The question addressed was at what pressure the lattice parameter a of TaSbO5 (I4mm) would be 5.280 Å, with a tolerance of 0.001 Å. It was answered by a series of PBEsol calculations in VASP. Only the settings 0, 2, 4 and 8 GPa were accessible to the calculations.

The search began at 0 GPa, where the result was 5.298 Å.

The current value was too high, and because pressure usually shortens the lattice parameters, the search turned to the side this implied. At 2 GPa the result was 5.288 Å.

A linear estimate put the target at approximately 3.6 GPa. The closest setting that could be used was 4 GPa, where the result was 5.280 Å.

As this was within the tolerance, the search stopped at that point.